At which biaxial strain in the (110) plane does the Fermi velocity of TiN (rock salt) reach 6.85 ×10⁵ m/s, within 0.02 ×10⁵ m/s? Calculations with PBE in CP2K 2026.2 answer this. The choice is limited to -1, 0, +1 and +2 %, since these are the only settings at which runs can be made.

The first run, at 0 %, gives 6.99 ×10⁵ m/s. This lies above the target. To see which way the value moves, a second run is made at +1 %, which gives 6.84 ×10⁵ m/s. This meets the target: at +1 %, the result is 6.84 ×10⁵ m/s, after two runs in total.